# Search for the share of Cd replaced by Zn that sets the Poisson's ratio of BaCd (CsCl type)

For BaCd (CsCl type), the share of Cd replaced by Zn is sought at which the Poisson's ratio equals 0.244 to within 0.002. Each run uses PET-OMAD-S in UPET 0.3.1. Calculations are available only at 0, 33.3, 66.7 and 100 %.

At 100 %, the first run yields 0.228.

The first run sat at the limit of the available settings and fell short of the target. The next run, with 66.7 %, gives 0.243.

The target value 0.244 is reached within the tolerance, which ends the search.